## Identifying one of the crystals of three elements with a specified elastic constant C11

Among 11 crystals of three elements, a crystal with an elastic constant C11 of 451.7 GPa is sought, within a tolerance of 10.0 GPa. Each candidate is calculated in turn, with PET-MAD-S 1.6+D3(BJ) in UPET.

For each candidate, the volume per atom is available from earlier work and is summarised here.

| candidate | structure | volume per atom (Å³) |
|---|---|---|
| GaInS2 | R3m | 23.7 |
| SnPbP2 | R3m | 31.1 |
| Al5AsP4 | R3m | 20.7 |
| ZnPbSe2 | P3m1 | 29.4 |
| Al2InF9 | P4/mmm | 13.9 |
| GaBP2 | R3m | 15.5 |
| AgPO3 | Fd-3m | 9.6 |
| ScSbI6 | R3 | 39.4 |
| ZnHgS2 | P3m1 | 22.3 |
| NaSbF4 | R-3m | 13.9 |
| Sc4AlN5 | I4/mmm | 10.6 |

Earlier results for crystals of three elements show that those with a larger volume per atom mostly have a lower elastic constant C11. This trend guides the choice of candidates here. For ZnHgS2, the first candidate, the calculation gave 87.4 GPa. Too low. Following the rule of thumb, Sc4AlN5 was chosen next for its smaller volume per atom of 10.6 Å³, and it gave 452.0 GPa. This identifies the crystal in question, and no further candidates were examined.